Problem: at which biaxial strain in its plane does the mean nearest-neighbour distance of Hf2VSe6 (single layer) reach 2.555 Å, to within 0.001 Å? This is answered by calculations with PBEsol in Quantum ESPRESSO. Calculations can only be run at the following settings: -2.4, -1.2, 0, +1.2 and +2.4 %.

At +2.4 % the result is 2.585 Å. The current result is too high. Given that stretching a crystal usually moves its atoms apart, 0 % is the sensible next choice, and it yields 2.570 Å.

Linearly, the target would lie at about -2.4 %. The closest setting available is -2.4 %. It gives 2.555 Å. This is within the tolerance of the target, so the search ends here.